Out of 9 crystals that contain europium, we want the one with a maximum zone-centre phonon frequency without LO shift of 271 cm⁻¹, within 20 cm⁻¹. Candidates are calculated in turn with PBEsol, using the unnamed plane-wave code.

Earlier calculations give the mean nearest-neighbour distance of each candidate. The table below lists them.

```json
[
  {"candidate": "EuAlGe", "structure": "P-6m2", "mean nearest-neighbour distance (Å)": 2.718},
  {"candidate": "EuIn2Bi2", "structure": "P-3m1", "mean nearest-neighbour distance (Å)": 3.148},
  {"candidate": "SrEuMg4Sb4", "structure": "P2/m", "mean nearest-neighbour distance (Å)": 2.940},
  {"candidate": "Eu2HgTe2Se", "structure": "I4/mmm", "mean nearest-neighbour distance (Å)": 3.010},
  {"candidate": "EuGaO3", "structure": "C2/m", "mean nearest-neighbour distance (Å)": 1.975},
  {"candidate": "EuAl4", "structure": "I4/mmm", "mean nearest-neighbour distance (Å)": 2.714},
  {"candidate": "EuAl2GaAs", "structure": "P3m1", "mean nearest-neighbour distance (Å)": 2.625},
  {"candidate": "EuSn3", "structure": "Cu3Au type", "mean nearest-neighbour distance (Å)": 3.311},
  {"candidate": "EuB6", "structure": "Pm-3m", "mean nearest-neighbour distance (Å)": 1.853}
]
```

In earlier results for crystals that contain europium, the maximum zone-centre phonon frequency without LO shift was mostly lower where the mean nearest-neighbour distance was larger. This tells us which candidate to try next.

1. Starting with EuB6, we get 1286 cm⁻¹.
2. That is too high, so the next pick has a larger mean nearest-neighbour distance: EuSn3, at 3.311 Å. It gives 136 cm⁻¹.
3. Fit a straight line to the last two results and the target falls at a mean nearest-neighbour distance of roughly 3.140 Å. We take EuIn2Bi2, with 3.148 Å, and get 117 cm⁻¹.
4. That run for EuIn2Bi2 moved away from the target. Mean nearest-neighbour distance does not settle it by itself, and we carry on. Since that is too low, we choose SrEuMg4Sb4, with a smaller mean nearest-neighbour distance of 2.940 Å, and obtain 259 cm⁻¹.

So this crystal is the one we were looking for.